### Matching a wanted band gap within a set of crystals of space group P3m1

The target is a band gap of 4.34 eV, within 0.20 eV. There are 13 crystals of space group P3m1 to choose from. Each is calculated in turn with LDA in CP2K. The crystal structures were relaxed beforehand with another method, r2SCAN. The table below gives the mean atomic mass of each candidate, which is already known.

| candidate | mean atomic mass (u) |
|---|---|
| AlGa2InSb4 | 96.0 |
| Si4GeSnC4 | 35.2 |
| ScIn2N3 | 52.8 |
| ZrSiC2 | 35.8 |
| Zn3Pb3TeS5 | 92.1 |
| GaIn5P6 | 69.1 |
| Al2BP3 | 26.3 |
| ScAlN2 | 25.0 |
| Al5BN6 | 19.1 |
| Al2BAs3 | 48.3 |
| Al3CuAg | 50.5 |
| Al2BN3 | 17.8 |
| Hg4TeSeS2 | 134.1 |

Earlier results for crystals of space group P3m1 show a trend. Those with a higher mean atomic mass mostly have a smaller band gap. We use this to guide the choice. First, ScIn2N3 is calculated. The result is 0.68 eV. The value falls short of the target. Al2BN3, whose mean atomic mass is lower at 17.8 u, is calculated next. It gives 4.40 eV. This crystal meets the target. The search took two runs.